## Locating the biaxial strain in its plane at which ZnIn2S4 (single layer) reaches a set film height

We want the biaxial strain in its plane at which ZnIn2S4 (single layer) has a film height of 9.56 Å, to within 0.03 Å. The runs use PBE in VASP 6.6.1. The available settings are -2.4, -1.2, 0, +1.2 and +2.4 %. There are no runs at any other setting.

The first calculation, at 0 %, yields 9.71 Å. That is too high, and one run does not tell us which way to go. So a second run at -2.4 %: it gives 9.98 Å.

A straight line through the last two runs reaches the target at about +1.3 %. The nearest available setting is +1.2 %, which gives 9.55 Å. This lies within the tolerance of the target, and the search is done.